The aim is to find the pressure that brings the lattice parameter c of CaSnO3 (R3m) to 6.926 Å within 0.010 Å. We calculate this with LDA in VASP. We compute this quantity only at 0, 4, 8 and 16 GPa.

At 0 GPa, the calculation yields 7.068 Å.

The value so far is too high. Since pressure usually shortens the lattice parameters, the next run uses 8 GPa, which gives 6.928 Å. This result lies within the tolerance, and the search ends.